## Finding a crystal with a chosen minimum direct gap among crystals of space group R3m

The question is which of 13 crystals of space group R3m has a minimum direct gap of 1.31 eV, within 0.05 eV. The minimum direct gap is calculated for one candidate at a time with rSCAN in GPAW. These calculations start from structures relaxed with PBE+D3(BJ). The mean atomic mass of each candidate is already known. The table lists it.

\begin{tabular}{lr}
\hline
candidate & mean atomic mass (u) \\
\hline
WSeS & 98 \\
MoTeSe & 101 \\
WS2 & 83 \\
MoS2 & 53 \\
Al2SeS & 41 \\
MoSeS & 69 \\
InTe & 121 \\
Mg2AsI & 63 \\
Ga2SeS & 63 \\
InS & 73 \\
InSe & 97 \\
In2SeS & 85 \\
Zn2AsI & 83 \\
\hline
\end{tabular}

For crystals of space group R3m, the mean atomic mass and the minimum direct gap tend to move in opposite directions. A higher mean atomic mass usually means a smaller minimum direct gap. The search uses this pattern.

Candidate one is Zn2AsI. The calculated value is 0.77 eV. The target is higher. Hence Mg2AsI is tried, whose mean atomic mass is lower at 63 u. Its value is 1.29 eV. This crystal meets the target of 1.31 eV. The search ends here.